The effective hole mass of 14 crystals that contain antimony is calculated one by one with optB88-vdW (CP2K 2026.2) until one reaches 0.52 mₑ within 0.04 mₑ.

Band gap for each candidate, from earlier calculations:

```
candidate           band gap (eV)
GeSb2Te2S2 (R3m)             0.49
SnBiSbTe4 (R3m)              0.35
SrPbSbI (R3m)                1.27
CsSbP2O8 (P-3)               2.51
Al6BiSb5 (P-4m2)             0.99
GeBi2Sb2Te7 (P3m1)           0.36
Al7Sb2P5 (R3m)               0.40
Ge2Sb2Te5 (P-3m1)            0.41
Al6SbP5 (P3m1)               0.43
GaAlSb2 (P-4m2)              0.30
GeBiSbTe4 (R3m)              0.32
NbSbCl8 (Cmmm)               1.03
Al6Sb3As2P (Cm)              0.46
AlSb (wurtzite)              1.06
```

Earlier results for crystals that contain antimony show that a larger band gap mostly goes with a larger effective hole mass. This guides the choice of candidates here.

SnBiSbTe4 first. Result 0.11 mₑ. This is too low, so the next candidate has a larger band gap: GeSb2Te2S2, with 0.49 eV. It gives 0.29 mₑ. To bring the result up, Al6BiSb5 is calculated next, with a larger band gap of 0.99 eV. It gives 0.14 mₑ. Away from the target with Al6BiSb5, contrary to what band gap suggested. Continuing the search. To bring the result up, SrPbSbI is calculated next, with a larger band gap of 1.27 eV. It gives 0.54 mₑ. Accepted as the crystal looked for. Total: four runs.